The question is which of 13 crystals of four elements has a minimum direct gap of 5.776 eV, within 0.100 eV. I calculated candidates one at a time using r2SCAN in the unnamed plane-wave code. The table below lists the mean atomic mass of each candidate, which was already known.

| candidate | structure | mean atomic mass (u) |
|---|---|---|
| AlGaP2O8 | C2 | 23.9 |
| MgHfAl2O6 | P-3m1 | 35.3 |
| SiGe2SnO8 | Cmm2 | 35.0 |
| ZrHf2SnS8 | I-42m | 68.6 |
| Lu2Si3N4O3 | P-42_1m | 44.9 |
| NaLaZr2O6 | Imm2 | 44.0 |
| Si3GeSn2N8 | Pm | 36.2 |
| Ba4Zr3TiO12 | P4/mmm | 53.1 |
| AlGa2Sb2As | P3m1 | 80.8 |
| CaGaAsO | P6_3mc | 50.2 |
| Al3SbAsP | P3m1 | 51.4 |
| BaZr2PbO6 | Fm-3m | 62.3 |
| Al2Cd3SnO8 | Cm | 45.6 |

Earlier results for crystals of four elements show that those with a higher mean atomic mass mostly have a smaller minimum direct gap. I used this to guide the choice.

1. I started with Lu2Si3N4O3, which gives 3.791 eV.
2. To bring the value up I chose AlGaP2O8, with a lower mean atomic mass (23.9 u). It gives 5.745 eV.

This is the crystal I was looking for, so the search ends here.